The search concerns Sb2Te2S (C2/m): which share of Te replaced by Bi gives a lattice parameter c of 9.03 Å, within 0.05 Å? It is carried out with r2SCAN+D3(BJ) in VASP. No settings other than 0, 8.33, 12.5 and 25 % are available for runs.

First, 0 % is tried, giving 9.75 Å.

An extreme setting was used first and produced a result above the target. Only one side of the range is left to search. 8.33 % gave 9.54 Å.

A straight line through the last two runs reaches the target at about 28.6 %. The nearest available setting, 25 %, gives 8.84 Å.

The results at 8.33 % and 25 % bracket the target. At 12.5 %, in between, 9.05 Å is obtained.

The target is reached within the tolerance, and the search is stopped.